## Finding the biaxial strain in the (001) plane that gives TiNbCN (Cm) a chosen strain normal to the plane

Our goal: tune the biaxial strain in the (001) plane until the strain normal to the plane of TiNbCN (Cm) comes to -0.952 %, to within 0.100 %. Each run is an r2SCAN calculation done in VASP. The list of possible settings is short: -1.5, -0.75, +0.75 and +1.5 %. Nothing outside that list can be run.

Starting at -1.5 %, we get 1.014 %. The result is too high. It helps to recall that a crystal that is stretched in a plane usually gets thinner across it. Following that, we try +0.75 %, which gives -0.481 %. Putting a straight line through the last two results puts the target at roughly +1.46 %. The closest setting is +1.5 %, and there we get -0.946 %. That falls within the tolerance, so we are done.

Laid out in order, the runs look like this.

```
strain (%)  normal strain (%)
-1.5                    1.014
0.75                   -0.481
1.5                    -0.946
```